Which strain along the line at right angles to a shortest lattice vector under uniaxial stress gives WMoS4 (single layer) the right mean nearest-neighbour distance

So, for WMoS4 (single layer): which strain along the line at right angles to a shortest lattice vector under uniaxial stress brings its mean nearest-neighbour distance to 2.421 Å, to within 0.001 Å? We'll work it out with GFN1-xTB, using tblite 0.8.0. The runs are limited to -1.5, -0.75, 0, +0.75 and +1.5 %, with nothing in between.

The first run, at +1.5 %, gives 2.428 Å.

We know that stretching a crystal usually moves its atoms apart. With the current value too high, the sensible next step is 0 %, and that gives 2.424 Å.

Good direction, so we keep going to −0.75 %, which gives 2.421 Å.

That's within the tolerance of the target, so we can stop here.